A scan over the biaxial strain in the (001) plane to reach a wanted strain normal to the plane for Nb2SiC (P4/mmm)

For Nb2SiC (P4/mmm), we look for the biaxial strain in the (001) plane at which the strain normal to the plane comes to -0.7 % within 0.1 %. All runs use PBE and are done in Quantum ESPRESSO. Runs can be done at -2, -1, +1 and +2 %, but not at any setting in between or beyond.

We start at -1 % and get 0.4 %. So far the value is too high. Since a crystal that is stretched in a plane usually gets thinner across it, the next setting to try is +2 %, which gives -0.7 %. This lies within the tolerance, and we stop here after two runs.